Calculations with LDA in Quantum ESPRESSO are used to search 13 crystals that contain nitrogen for a density of 3.1 g/cm³, within 0.3 g/cm³. One candidate is calculated at a time. The mean atomic mass of each candidate is already known and is listed below.

| candidate | structure | mean atomic mass (u) |
|---|---|---|
| ScIn3N4 | Cm | 55.7 |
| TaNb2VN4 | Pmm2 | 59.2 |
| MgGeN2 | I-42d | 31.2 |
| CaCN2 | R-3m | 20.0 |
| CaMg2SbN | P4/mmm | 44.9 |
| V4C3N | Pm-3m | 31.7 |
| Ti3V2CN4 | R-3m | 31.4 |
| NbMoN2 | P-3m1 | 54.2 |
| NbN | WC type | 53.5 |
| TiMoN2 | P6_3/mmc | 43.0 |
| Zr3Hf3C2N2 | R3 | 86.1 |
| ScB3N4 | Amm2 | 16.7 |
| Hf3Ge3N8 | C2 | 61.8 |

For crystals that contain nitrogen, earlier results indicate that the density is mostly higher where the mean atomic mass is higher. This trend is used to select the next candidate. For Hf3Ge3N8, the first candidate, the calculated density is 8.5 g/cm³. The result lies above the target, so CaCN2 is taken next because of its lower mean atomic mass of 20.0 u. It gives 2.4 g/cm³. A linear estimate from the last two results places the target near a mean atomic mass of 24.8 u. The closest remaining candidate is MgGeN2, at 31.2 u. Its result is 4.5 g/cm³. The results to date indicate that the sought crystal would have its mean atomic mass in the range 20.0 u to 31.2 u. This follows from the rule that directed the search. Of the candidates still untried, none falls within this range. The best result obtained was 2.4 g/cm³, for CaCN2.